To find which of 14 crystals that contain caesium reaches a Young's modulus of 94 GPa within 6 GPa, we ran SevenNet-l3i5 calculations in SevenNet 0.13.0, one candidate at a time.

The table below lists the volume per atom of each candidate, taken from earlier calculations.

```
candidate,volume per atom (Å³)
Cs4PtIrF12 (P-3m1),20.1
Cs2WCl6 (Fm-3m),32.9
CsLaSb2O7 (P4/mmm),16.4
CsRbTiCl6 (F-43m),31.5
Cs2AgPBr6 (P4/mmm),33.1
Cs2HfI3Br3 (R3m),43.8
CsRbLu2Se4 (P1),31.0
Cs2TiI3Br3 (R3m),42.0
CsTeSeO6 (Imma),14.9
CsKSn2Cl6 (P4/mmm),35.1
CsHgF3 (cubic perovskite),20.3
CsAlS2 (C2/c),32.7
Cs2MoCl6 (Fm-3m),32.9
CsLiTa2O6 (P4/mmm),13.3
```

Earlier results for crystals that contain caesium showed that those with a larger volume per atom mostly have a lower Young's modulus. This guided the choice of candidates.

1. The first candidate was CsLiTa2O6, and its Young's modulus came out as 247 GPa.
2. Since the result was too high, we chose CsKSn2Cl6, with a larger volume per atom (35.1 Å³). Its result was 22 GPa.
3. Joining the last two results by a straight line gave a volume per atom of about 28.1 Å³. We took CsRbLu2Se4, the nearest remaining candidate at 31.0 Å³, and got 51 GPa.
4. Too low. The next candidate, CsHgF3, had a smaller volume per atom of 20.3 Å³ and came out at 42 GPa.
5. This went the wrong way for CsHgF3, contrary to the rule of thumb. Clearly the volume per atom did not account for everything, and the search continued. Since the result was too low, we chose CsTeSeO6, with a smaller volume per atom (14.9 Å³). Its result was 169 GPa.
6. A linear estimate gave about 18.1 Å³ for the volume per atom. The closest candidate left was CsLaSb2O7, with 16.4 Å³, and it came out at 97 GPa.

This was the crystal we were looking for, so the search ended after six runs.